**Searching crystals that contain oxygen for a chosen band gap**

Among 11 crystals that contain oxygen, we look for one with a band gap of 4.62 eV, within 0.20 eV. We calculate candidates one by one with PBE+D3(BJ) in VASP 6.6.1. Below we list the mean atomic mass of the candidates, known beforehand.

| candidate | mean atomic mass (u) |
|---|---|
| Al2O3 (P6_3/mmc) | 20.4 |
| LaRuAsO (P4/nmm) | 82.7 |
| Ba16O (Pm) | 130.2 |
| H23C2NO10 (P1) | 6.1 |
| AgH8O4F (P1) | 14.2 |
| Ta4O (P4/mmm) | 148.0 |
| SnO (C2) | 67.4 |
| S3O (P6_3/mmc) | 28.0 |
| BaZrO3 (cubic perovskite) | 55.3 |
| MgH16Cl2O8 (P1) | 8.9 |
| H22CO11 (P1) | 6.2 |

For crystals that contain oxygen, earlier results link a higher mean atomic mass to a smaller band gap in most cases. We let this steer the search. For BaZrO3, our first candidate, the band gap is 3.16 eV. Too low. A lower mean atomic mass should help, so we try Al2O3 (20.4 u) and get 4.75 eV. This crystal meets the requirement, and we end the search.